Which of the crystals that contain vanadium has the wanted maximum zone-centre phonon frequency without LO shift?

We looked for a crystal among 12 crystals that contain vanadium whose maximum zone-centre phonon frequency without LO shift is 200 cm⁻¹, with a tolerance of 20 cm⁻¹. Each candidate was calculated in turn with PET-OMat-S in UPET 0.3.1. The table below lists the volume per atom of each candidate, taken from earlier calculations.

| candidate | volume per atom (Å³) |
|---|---|
| TiVCo2Si2 (P2_1/m) | 12.53 |
| ZrHf2V (Imm2) | 20.56 |
| Hf2TiVN4 (I4/mmm) | 10.67 |
| VCrSi2 (P2_1) | 12.72 |
| TiVSnC (P3m1) | 17.38 |
| V8Cr (I4/mmm) | 13.21 |
| VGa (Cmcm) | 14.27 |
| Ba2VAsO6 (P4/mmm) | 13.37 |
| VCrP2 (P-3m1) | 12.76 |
| V2GeTe4 (I-4m2) | 26.28 |
| TiVO4 (P-42_1m) | 10.49 |
| VMnB8 (P2/m) | 7.49 |

To pick candidates, we used a trend from earlier results for crystals that contain vanadium. There, a larger volume per atom mostly comes with a lower maximum zone-centre phonon frequency without LO shift.

The first candidate is VCrP2, and its maximum zone-centre phonon frequency without LO shift comes out as 425 cm⁻¹. This is higher than we want, so we went to TiVSnC, whose volume per atom of 17.38 Å³ is larger. We get 668 cm⁻¹. With TiVSnC the value moved the wrong way, even though the rule of thumb said otherwise. The volume per atom alone does not settle it, so we went on. Since the result exceeds the target, V2GeTe4 is chosen next for its larger volume per atom of 26.28 Å³. Its value is 210 cm⁻¹. This crystal fits the target of 200 cm⁻¹, and the search ends after three runs.